Task: find the biaxial strain in the (001) plane at which Fe7Co (Im-3m) has a strain normal to the plane of -0.927 %, give or take 0.200 %. Each run uses PET-OMat-S in UPET. Bear in mind that the runs are limited to -2.4, -1.2, +1.2 and +2.4 %.

To begin, we take -2.4 %. This yields 2.318 %.

So far the value is too high. Since a crystal that is stretched in a plane usually gets thinner across it, the search moves to +1.2 %. The result is -1.037 %.

The result falls within the tolerance. No further runs are needed.